### Selecting from crystals of space group P6_3mc by their minimum direct gaps

The aim of this search is to find which of 8 crystals of space group P6_3mc has a minimum direct gap of 4.5 eV, within 0.1 eV. The minimum direct gap is calculated with r2SCAN+rVV10 in the unnamed code for one candidate at a time.

Earlier calculations provide the formation energy of each candidate, and the table below summarises them.

```
candidate  formation energy (eV/atom)
GaInTe2                         −0.40
ZnPbSe2                         −0.63
ZnPbTe2                         −0.41
GaInS2                          −0.76
HfSiO4                          −3.22
TiSiO4                          −3.09
GaTe                            −0.41
ZnPbS2                          −0.76
```

The choice was guided by a trend seen in earlier results for crystals of space group P6_3mc, namely that a higher formation energy mostly comes with a smaller minimum direct gap.

Starting with GaInTe2, the calculated minimum direct gap is 0.7 eV.

The value falls short of the target, and the search therefore moves to a lower formation energy. For TiSiO4, with a formation energy of −3.09 eV/atom, the result is 4.6 eV.

The result agrees with the target of 4.5 eV within the tolerance, and the search among the crystals ends here.